Among 14 crystals that contain oxygen, we seek one whose density is 8.9 g/cm³ within 0.2 g/cm³, calculating candidates one by one with SevenNet-l3i5 in SevenNet. The search can draw on the mean atomic mass, which is known for every candidate:

```
candidate           mean atomic mass (u)
Ti2O3 (R-3c)                          29
Cd4SiSnO8 (P2/m)                      52
Gd2TiAlO6 (Fm-3m)                     49
HfZn2SnO6 (R3)                        52
ZrHf2NbO8 (C2/m)                      56
LiNbO3 (P4/mbm)                       30
SmO (rock salt)                       83
LaTa2TlO7 (P4/mmm)                    74
Hf2TiO6 (P-3m1)                       56
NaLaZr2O6 (P4/mmm)                    44
ZrSn3O8 (Fmm2)                        48
KNb2BiO6 (P4/mmm)                     53
NaRePb2O6 (Fm-3m)                     72
TiO (C2/m)                            32
```

Within crystals that contain oxygen, those with a higher mean atomic mass have mostly shown a higher density in earlier results, and the selection follows this rule.

ZrHf2NbO8 comes first and gives 7.2 g/cm³.

The next candidate, NaRePb2O6, has a higher mean atomic mass of 72 u, chosen because the last result was too low. Its result is 8.5 g/cm³.

The last two results, taken along a straight line, suggest a mean atomic mass of roughly 77 u. Among the candidates left, LaTa2TlO7 with 74 u is the closest match and gives 7.8 g/cm³.

Contrary to the rule of thumb, LaTa2TlO7 takes the value further from the target, which shows that the mean atomic mass alone does not decide it. The search goes on. With the result below the target, the search moves to a higher mean atomic mass and takes SmO (83 u), which gives 9.0 g/cm³.

The search therefore ends here, with this crystal as the one sought.